HfTi5N6 (C2/m): adjusting biaxial strain in the (100) plane to reach a set density

This search aimed to find the biaxial strain in the (100) plane that brings the density of HfTi5N6 (C2/m) to 7.094 g/cm³, within 0.020 g/cm³. All runs used MACE-MPA-0 in MACE 0.3.16. Calculations could be set up at -2.4, -1.2, 0, +1.2 and +2.4 % and at no other settings.

Starting at 0 %, we obtained 6.963 g/cm³. Because stretching a crystal usually lowers its density and the last result was too low, the next setting followed directly: −2.4 %. Its run gave 7.211 g/cm³. Following a straight line through the last two points, the target should be reached near −1.3 %. We used −1.2 %, the nearest available setting, and obtained 7.087 g/cm³. That result met the target of 7.094 g/cm³, and no further runs were made.